### Matching a wanted minimum direct gap with one of the films with (010) faces

Suppose we need a minimum direct gap of 2.221 eV, within 0.090 eV, and have 10 films with (010) faces to choose from. Using PBEsol in Quantum ESPRESSO, we calculate the minimum direct gap of one candidate after another. We start from the mean nearest-neighbour distance values of the candidates, which come from earlier calculations:

```
candidate	crystal structure	film	mean nearest-neighbour distance (Å)
Li2HfO3(010)	C2/c	13.4 Å	1.990
LaCO(010)	C2/m	7.9 Å	1.936
ZrS2(010)	P2_1/c	12.7 Å	2.468
CsInTe3(010)	P2_1/c	13.3 Å	2.993
SiGeO4(010)	P2_1/c	4.3 Å	1.741
Ta3N5(010)	Cmcm	10.2 Å	1.948
Sc3In2N5(010)	Immm	6.9 Å	2.229
HfSiO4(010)	Cmmm	9.8 Å	1.854
Al2SiGeO7(010)	Cm	3.9 Å	1.755
AlGaInP3(010)	Cm	5.9 Å	2.371
```

We can use a trend from earlier results: in films with (010) faces, a larger mean nearest-neighbour distance usually comes with a smaller minimum direct gap. The calculation for Li2HfO3(010), the first candidate, gives 3.170 eV. That is too high, so the next crystal should have a larger mean nearest-neighbour distance: AlGaInP3(010), with 2.371 Å. It gives 0.825 eV. A straight line through the last two results puts the target at a mean nearest-neighbour distance of about 2.144 Å. Of the crystals left, Sc3In2N5(010) (2.229 Å) comes nearest, and it gives 0.845 eV. The search ends here without a match. From the results so far and the search rule, the crystal we want should have a mean nearest-neighbour distance between 1.990 Å and 2.229 Å, but none of the untried candidates falls in that range. The closest result was that of Li2HfO3(010), at 3.170 eV.